Among 11 crystals of space group Pmmm that contain platinum, one with a density of states near the Fermi level of 0.31 states/eV per atom, within 0.05 states/eV per atom, is sought. Candidates are calculated one at a time with PBEsol in VASP. The volume per atom of each candidate, known from earlier calculations, is listed below.

\begin{tabular}{lr}
\hline
candidate & volume per atom (Å³) \\
\hline
Zn4Ag2AuPt & 14.9 \\
TiPtSi2 & 13.9 \\
MnFeCo5Pt & 11.2 \\
MnNi2Pt & 12.1 \\
Ti2TaPtSi4 & 14.5 \\
Ni3Pt & 11.7 \\
CoAgPtRu & 14.0 \\
VNiPt & 12.7 \\
Pd2Pt2GeSn & 17.6 \\
AlFePtRh & 13.5 \\
Fe2NiPt & 12.2 \\
\hline
\end{tabular}

The choice is guided by earlier results for crystals of space group Pmmm that contain platinum, in which the density of states near the Fermi level is mostly lower where the volume per atom is larger. The calculation for VNiPt, taken first, yields 0.80 states/eV per atom. Since the result is too high, Ti2TaPtSi4 is taken next, with its larger volume per atom of 14.5 Å³. It gives 0.75 states/eV per atom. Since the result lies above the target, the next candidate should have a larger volume per atom. The choice is Zn4Ag2AuPt (14.9 Å³), giving 0.29 states/eV per atom. This crystal matches the target, and the search ends here.